Target: bulk modulus of 189.68 GPa (tolerance 4.00 GPa). Candidates: 12 crystals that contain hafnium. Method: PET-OMAD-S, UPET 0.3.1, one candidate per run. The table lists the formation energy of every candidate, taken from earlier calculations.

| candidate | structure | formation energy (eV/atom) |
|---|---|---|
| Hf3Sn3N8 | R-3m | −0.8403 |
| HfPd2 | I4/mmm | −0.8114 |
| ZrHf2C3 | I4/mmm | −0.9826 |
| HfTa2Si6 | C222 | −0.5831 |
| HfTaSi4 | Amm2 | −0.5338 |
| Hf3CN2 | I4/mmm | −1.6860 |
| HfTiC2 | Pmmn | −0.9249 |
| HfTiGe2 | Pmma | −0.5266 |
| Hf2TiWSi8 | C222 | −0.5489 |
| ZrHf3As3C | Amm2 | −0.9689 |
| HfNbAlC | P-3m1 | −0.6419 |
| Hf6CN3 | Pm | −1.4454 |

In earlier results for crystals that contain hafnium, formation energy and bulk modulus mostly move in opposite directions: a higher formation energy means a lower bulk modulus. This informs which candidate is tried. The first candidate is HfTaSi4. Its bulk modulus is 148.80 GPa. Too low. Next candidate with a lower formation energy: HfTiC2 (−0.9249 eV/atom), result 243.87 GPa. Fitting a straight line to the last two points gives a formation energy of about −0.7020 eV/atom. HfNbAlC, at −0.6419 eV/atom, is the nearest match left. It yields 142.50 GPa. Linear estimate from the last two results: formation energy ≈ −0.7736 eV/atom. Nearest remaining candidate: HfPd2 (−0.8114 eV/atom), result 164.04 GPa. Below target. A candidate with a lower formation energy is taken: Hf3Sn3N8, formation energy = −0.8403 eV/atom, giving 191.89 GPa. The result matches 189.68 GPa, so this crystal is the one sought. The search ends after five runs.